The target is a volume per atom of 9.85 Å³ ± 0.01 Å³ for TiTaNbN3 (P3m1). The pressure is varied, and each setting is evaluated with PBEsol in VASP 6.6.1. No settings other than 0, 3, 6 and 9 GPa are accessible in the calculations.

An initial calculation at 0 GPa resulted in 10.12 Å³. It is known that pressure lowers the volume per atom. Because the current value is too high, 3 GPa was chosen next, and it yielded 10.02 Å³. From a straight line through the last two points, the target is expected at approximately 8.1 GPa, so the nearest available setting, 9 GPa, was used next, giving 9.85 Å³. This lies within the tolerance, and the search was completed.